## Which of the sheets that contain indium has the wanted minimum direct gap

The question is which of these 10 sheets that contain indium has a minimum direct gap of 1.01 eV, within 0.03 eV. The minimum direct gap is calculated with LDA in SIESTA 5.4.2, one candidate at a time.

For each candidate, the mean nearest-neighbour distance from earlier calculations is as follows.

| candidate | form | mean nearest-neighbour distance (Å) |
|---|---|---|
| GaInTe2 | single layer | 2.663 |
| GaIn3S4 | 2 layers | 2.441 |
| InS | 2 layers | 2.515 |
| GaIn3Te2Se2 | single layer | 2.627 |
| Ga2In2SeS3 | single layer | 2.388 |
| Ga3In3Te2Se4 | single layer | 2.541 |
| InBiTe3 | single layer | 2.979 |
| GaInSe2 | 4 layers | 2.549 |
| In2S3 | single layer | 2.564 |
| InTe | turned 180°, Te over a hollow | 2.786 |

For sheets that contain indium, earlier results link a larger mean nearest-neighbour distance to a smaller minimum direct gap in most cases. This is used to pick the next candidate.

Starting with Ga2In2SeS3, the calculated minimum direct gap is 2.20 eV.

That is too high, so the next pick has a larger mean nearest-neighbour distance: InTe, with 2.786 Å. It gives 0.99 eV.

That matches the target within the tolerance, so the search stops with this crystal.